# Searching crystals that contain nitrogen for a target band gap

Search among 12 crystals that contain nitrogen for one with a band gap of 2.586 eV, with a tolerance of 0.100 eV. The band gap of each candidate is calculated in turn, with r2SCAN+D3(BJ) in GPAW 26.7.0. Relaxation of the structures was done separately, with r2SCAN, ahead of these runs. For guidance, the table gives the known mean atomic mass of every candidate.

| candidate | mean atomic mass (u) |
|---|---|
| AlGa2N3 (R3) | 35 |
| GaN (zinc blende) | 42 |
| AlGaPN (P3m1) | 35 |
| Ga5InN6 (P3m1) | 46 |
| MgGeN2 (I-42d) | 31 |
| GaN (rock salt) | 42 |
| Al2Ga3InN6 (R3) | 38 |
| AlSiCN (P3m1) | 20 |
| Si3Ge3N8 (Cc) | 30 |
| BeGeN2 (I-42d) | 27 |
| Mg3Al2N4 (C2/c) | 20 |
| Al2PN (Pmc2_1) | 25 |

Within crystals that contain nitrogen, earlier results mostly pair a higher mean atomic mass with a smaller band gap. The selection follows this. Starting with AlGa2N3, the result is 3.222 eV. Too high. Next is Al2Ga3InN6, which has a higher mean atomic mass (38 u), giving 2.524 eV. Found it. This crystal meets the tolerance after two runs.